For Sb2Se3 (Pnma), we look for the strain along [010] under uniaxial stress that gives a band gap of 0.702 eV within 0.010 eV, using PBE+D3(BJ) calculations in Quantum ESPRESSO. The setup permits runs at 0, +1, +2 and +3 %. No intermediate or further settings enter the calculation.

Starting at 0 %, we find 0.824 eV.

The first run uses the outermost setting and returns a value that is too high, so every remaining candidate lies on one side of it. The next run uses +1 % and gives 0.769 eV.

A linear estimate from the last two runs places the target near +2.2 %. We run at +2 %, the closest setting available, and obtain 0.731 eV.

The last two runs define a line that meets the target at roughly +2.8 %. We take the nearest setting, +3 %, and get 0.679 eV.

No setting meets the tolerance. The results for +2 % and +3 %, which are neighbours, bracket the target of 0.702 eV. We report +3 %, with 0.679 eV, as the closest, and linear interpolation places the target near +2.6 %.